ZnO (rock salt): share of Zn replaced by Cu required for a specified density

Target: a density of 7.25 g/cm³ for ZnO (rock salt), within 0.02 g/cm³. Setting varied: share of Zn replaced by Cu. Each run is calculated with PBEsol in VASP. Runs are available only at the following settings: 0, 25, 50, 75 and 100 %.

A first calculation at 75 % gives 7.16 g/cm³. Too low, but a single run cannot show which way to move. The second run, at 25 %, yields 7.00 g/cm³.

The direction was wrong. A run at 100 %, on the opposite side, gives 7.25 g/cm³. The result matches the target 7.25 g/cm³ within the tolerance, so no further runs are needed.